Among 10 crystals that contain silicon, which one has a formation energy close to -0.564 eV/atom? We accept anything within 0.010 eV/atom. Each run is a PBE calculation in VASP 6.6.1.

Here is the volume per atom of each candidate. We know these from earlier calculations.

| candidate | structure | volume per atom (Å³) |
|---|---|---|
| Tb2Co2NiSi4 | Cmce | 14.97 |
| ZnAg2SiSe4 | I-4 | 24.88 |
| CoNi6IrSi4Ge4 | Pm | 13.23 |
| TiNiRuSi2 | I-4m2 | 14.10 |
| Hf2TiNiSi4 | Pm | 15.42 |
| K2Ni3SiAs4 | C222 | 20.52 |
| SmCo2Si | Pnma | 15.56 |
| La4Ni6Rh6Si | Im-3m | 16.63 |
| ZrNiMoSi2 | I-4m2 | 15.42 |
| SiGe3 | P-3m1 | 22.80 |

Among crystals that contain silicon, earlier results link the two properties. A larger volume per atom mostly comes with a higher formation energy. That guides the next choice.

We calculate Tb2Co2NiSi4 first and get -0.686 eV/atom. Below target. We go to La4Ni6Rh6Si, with its larger volume per atom of 16.63 Å³, and get -0.440 eV/atom. Fit a line through the two latest results. It suggests a volume per atom of roughly 15.79 Å³. Among the rest, SmCo2Si is closest with 15.56 Å³. That gives -0.440 eV/atom. Above target. We go to Hf2TiNiSi4, with its smaller volume per atom of 15.42 Å³, and get -0.567 eV/atom. This is close enough to -0.564 eV/atom. So this crystal is the one we wanted.